Target: a minimum direct gap of 5.44 eV, within 0.20 eV, among 10 crystals that contain oxygen. Candidates are calculated sequentially with G0W0@LDA in ABINIT 10.8.3. Structural relaxation was carried out separately, using PBE+D3(BJ), before the properties were calculated. The candidates, with their known values of mean atomic mass, are as follows.

| candidate | mean atomic mass (u) |
|---|---|
| GeO2 (rutile) | 34.9 |
| MgH2O2 (P-3m1) | 11.7 |
| BiIO (P4/nmm) | 117.3 |
| MgZrO3 (P4mm) | 32.7 |
| ZnO (P6_3/mmc) | 40.7 |
| CaH2O2 (P-3m1) | 14.8 |
| MgGeO3 (P4mm) | 29.0 |
| MgTiO3 (P4mm) | 24.0 |
| GeO2 (P-3m1) | 34.9 |
| ZnO (wurtzite) | 40.7 |

Among crystals that contain oxygen, a higher mean atomic mass has mostly gone with a smaller minimum direct gap in earlier results. The search uses this to decide which candidate to try. The search starts with ZnO (wurtzite). Its minimum direct gap comes out at 2.30 eV. Too low. The next choice is MgH2O2, whose mean atomic mass of 11.7 u is lower, and it yields 7.61 eV. The last two results, joined by a straight line, indicate a mean atomic mass of around 23.6 u. The closest candidate still available is MgTiO3 (24.0 u). Its result is 5.36 eV. This crystal meets the target of 5.44 eV, which concludes the search after three runs.